**Matching a target elastic constant C11 within crystals of space group I-4**

Target: an elastic constant C11 of 120.9 GPa, within 5.0 GPa, among 14 crystals of space group I-4. Candidates are computed in turn with r2SCAN in GPAW. Each candidate's mean nearest-neighbour distance, taken from earlier calculations:

<table>
<tr><th>candidate</th><th>mean nearest-neighbour distance (Å)</th></tr>
<tr><td>AlCdCuHgSe4</td><td>2.4763</td></tr>
<tr><td>In2CdS4</td><td>2.4867</td></tr>
<tr><td>GaAuHg2Te4</td><td>2.7125</td></tr>
<tr><td>In4SeC2S</td><td>2.3008</td></tr>
<tr><td>Li2ZnSiS4</td><td>2.2391</td></tr>
<tr><td>AlCuHg2Se4</td><td>2.4820</td></tr>
<tr><td>ZnCu2SiS4</td><td>2.2131</td></tr>
<tr><td>Be2GeSnP4</td><td>2.2432</td></tr>
<tr><td>GaCuHg2Te4</td><td>2.6494</td></tr>
<tr><td>Be2SiGeP4</td><td>2.2048</td></tr>
<tr><td>Be2SiGeAs4</td><td>2.2935</td></tr>
<tr><td>ZnAg2SiS4</td><td>2.2709</td></tr>
<tr><td>LiGaHg2Te4</td><td>2.6999</td></tr>
<tr><td>Al4SeC2S</td><td>2.0820</td></tr>
</table>

Among crystals of space group I-4, those whose mean nearest-neighbour distance is larger have mostly shown a lower elastic constant C11 in earlier results. The search uses this as a guide. Be2SiGeP4 comes first. Its elastic constant C11 is 168.0 GPa. The result is too high. Next comes AlCdCuHgSe4, whose mean nearest-neighbour distance is larger (2.4763 Å). It gives 78.1 GPa. A straight line through the last two results puts the target at a mean nearest-neighbour distance of about 2.3470 Å. Of those left, In4SeC2S comes nearest (2.3008 Å) and gives 120.1 GPa. With this result the search has found its crystal, after three runs.